This report covers a search for the share of Sr replaced by Ba that gives Sr4CaO5 (I4/m) a band gap of 2.298 eV within 0.040 eV, based on PBEsol calculations in VASP. No settings other than 0, 25, 50, 75 and 100 % can be run.

Run 1 at 0 %: 3.217 eV. Setting 25 % was chosen next. The first run, at the end of the available range, had given a value above the target, which leaves only settings on one side. The run with 25 % gives 2.487 eV. The value moved toward the target without reaching it. A run further on, at 50 %, yields 2.314 eV. That meets the target of 2.298 eV within the set tolerance, so no further runs are needed.